Target: a mean nearest-neighbour distance of 2.611 Å for MgFeBr3Cl (single layer), within 0.006 Å. Parameter: share of Br replaced by I. Method: PBEsol in VASP 6.6.1. Only the settings 0, 66.7, 83.3 and 100 % can be run.

A first calculation at 83.3 % yields 2.629 Å. The value lies above the target. To fix the direction, a further run at 100 % is made. It gives 2.651 Å. A linear estimate from the last two points puts the target near 70 %. The run at 66.7 %, the closest available setting, gives 2.610 Å. This is within the tolerance, and the search ends.